**Which of the crystals that contain scandium has the desired bulk modulus?**

Here, 12 crystals that contain scandium are candidates for a bulk modulus of 75 GPa, with a tolerance of 4 GPa. Their bulk moduli are calculated singly with PBEsol, run in the unnamed plane-wave code, until one fits.

The following table gives the volume per atom for every candidate, taken from earlier calculations.

| candidate | structure | volume per atom (Å³) |
|---|---|---|
| YSc2AlN4 | Cm | 11.374 |
| Sc3Ga2InN6 | C2/m | 10.816 |
| YSc2In2N5 | P-1 | 12.364 |
| ScGa5N6 | R3 | 11.814 |
| Sc3Al3Ga5BN12 | P31m | 11.282 |
| ScGa2InO6 | P-3m1 | 11.249 |
| ScSb | rock salt | 24.441 |
| YSc2BN4 | I4/mmm | 11.269 |
| Sc2Ga4FeGe2 | I4/mmm | 16.689 |
| Sc2AlIn2N5 | Cm | 11.180 |
| Y3Sc2InN6 | C2/m | 13.039 |
| Sc2GeO5 | C2/c | 12.588 |

Previous results for crystals that contain scandium reveal that the volume per atom and the bulk modulus tend to move in opposite directions, those with a larger volume per atom mostly having a lower bulk modulus. This helps to narrow the search. Calculated first, Sc3Ga2InN6 has a bulk modulus of 209 GPa. With the value above the target, ScSb is chosen for its larger volume per atom of 24.441 Å³. Its result is 72 GPa. This is the crystal the search was meant to find, and it took two runs to reach it.